The share of As replaced by Sb at which the band gap of ZnAlAsSe (R3m) equals 0.63 eV within 0.07 eV is sought. Calculations are carried out with r2SCAN in the unnamed code. Runs are possible at the following settings only: 0, 33.3, 66.7 and 100 %.

Starting at 0 %, the first result is 2.00 eV. The first run was made at the extreme setting of the range, and the value obtained there was too high. Only settings on one side remain, so 66.7 % is run next. It gives 1.04 eV. A linear estimate places the target at about 95 %. Since 100 % is the nearest setting available, the next run is made there, with a result of 0.59 eV. The target is thereby met within the tolerance, so no further runs are made.